Screening crystals that contain indium for a specified minimum direct gap

The search covers 11 crystals that contain indium, of which one with a minimum direct gap of 1.022 eV, to within 0.100 eV, is required. Each candidate is calculated individually with r2SCAN in the unnamed plane-wave code. Previous calculations supply the following values of the volume per atom for the candidates.

| candidate | structure | volume per atom (Å³) |
|---|---|---|
| Al3In3Sb5As | Pmm2 | 30.982 |
| Al2In2As3P | Pm | 24.807 |
| Ba2InPO6 | P4/mmm | 13.237 |
| YAl2InO6 | Cm | 11.286 |
| GaInAsP | Cm | 24.174 |
| In2Si2O7 | Fd-3m | 9.531 |
| Al2In3As5 | Imm2 | 26.040 |
| GaIn4As2P3 | Imm2 | 25.650 |
| InAlN2 | P4/nmm | 10.674 |
| Sc3InN4 | P4/mmm | 11.713 |
| Al2GaInSbP3 | P1 | 23.731 |

Previous results for crystals that contain indium indicate that the minimum direct gap is mostly smaller where the volume per atom is larger. This relation informs the selection.

The first candidate is YAl2InO6, for which the minimum direct gap comes out as 3.452 eV. To lower the result, the search moves to a larger volume per atom, selecting Al3In3Sb5As (30.982 Å³). The value obtained is 0.784 eV. This result is too low, so a crystal with a smaller volume per atom is taken next: Al2In3As5, with a volume per atom of 26.040 Å³. It gives 0.939 eV. The result matches the target of 1.022 eV, so this crystal is the one sought.